At which biaxial strain in the (001) plane does the band gap of SnO2 (rutile) reach 0.88 eV, within 0.01 eV? Calculations with PBEsol in VASP 6.6.1 are used to find out. Runs can be done only at -1.5, -1, -0.5 and 0 %, and at no other settings.

The search opens with a run at -1 %. The result is 0.97 eV. The value is too high so far. One run is not enough to tell which direction helps, so we try -1.5 % next, which gives 1.01 eV. Using a straight line through the two latest runs, the estimate is about +0.12 %. The nearest setting available is 0 %. Result: 0.88 eV. That is within tolerance of the target, so the search stops here after three runs.